Calculations with PBE+D3(BJ) in VASP, one candidate at a time, are used to find which of 11 point defects in crystals that contain platinum has a change in volume per atom of 3.3 %, within 0.2 %.

The table below lists the distance to the site's neighbours for each candidate, taken from earlier calculations.

```
candidate	crystal structure	defect	mean distance to neighbours (Å)
Pt4Te3Se3S2	P3m1	Sb-doped, cell of 36 atoms	2.62
PdPtTe2S2	Pm	Br-doped, cell of 24 atoms	2.60
Pt4Te3Se5	P3m1	6.67% Bi	2.75
Pt2Te2SeS	P3m1	P-doped, cell of 24 atoms	2.47
PtSn3Se2S6	Cm	I-doped, cell of 24 atoms	2.95
Pt2TeSe2S	Pm	25% Bi	2.75
TiPtSe4	P-3m1	6.25% As	2.57
PtSnSeS3	Pm	V-doped, cell of 24 atoms	2.43
Pt3Te4	R-3m	Cl-doped, cell of 28 atoms	2.69
Pt3Se4S2	C2/m	Sb-doped, cell of 27 atoms	2.63
PtSn2S6	P-3m1	Cl-doped, cell of 36 atoms	2.53
```

We can be guided by a trend seen before in point defects in crystals that contain platinum: those with a larger distance to the site's neighbours mostly have a larger change in volume per atom.

We start with Pt4Te3Se5 with 6.67% Bi. The calculation gives 1.5 %.

The result is below the target. The next candidate should have a larger distance to the site's neighbours, so we take I-doped PtSn3Se2S6 (2.95 Å) and obtain 3.2 %.

This is the crystal we were looking for, so the search ends after two runs.